What we set out to find was the biaxial strain in the (001) plane that brought the density of ZrHfNb2O8 (Amm2) to 7.2 g/cm³ within 0.1 g/cm³, using PET-MAD-S 1.6 calculations in UPET. Only the settings -2, -1, 0, +1 and +2 % are admissible for the calculations.

At 0 %, the starting point, the calculation gave 7.5 g/cm³. Since stretching a crystal usually lowers its density, and our value was too high, we went to +1 % next. It came out at 7.4 g/cm³.

We drew a straight line through the last two points, which hit the target near +3.0 %. We ran at +2 %, the closest setting we had, and got 7.2 g/cm³. That was within the tolerance, so we stopped there.